The task: find the pressure at which CdCoB2 (Amm2) has a density of 7.85 g/cm³, within 0.02 g/cm³. We use PBEsol in VASP 6.6.1 for each run. Keep the available settings in mind. They are 0, 2.5, 5 and 7.5 GPa, and nothing in between.

The first try is at 0 GPa, and it gives 7.49 g/cm³. With the value too low, we look to what we know: pressure raises the density. This points to 5 GPa, which gives 7.75 g/cm³. From the last two runs, a linear estimate puts the target at about 6.9 GPa. We take 7.5 GPa, the closest available. It gives 7.86 g/cm³. Good, that is within the tolerance. No more runs are needed.

Here are all the runs from above, in the order in which they were done.

| pressure (GPa) | density (g/cm³) |
|---|---|
| 0 | 7.49 |
| 5 | 7.75 |
| 7.5 | 7.86 |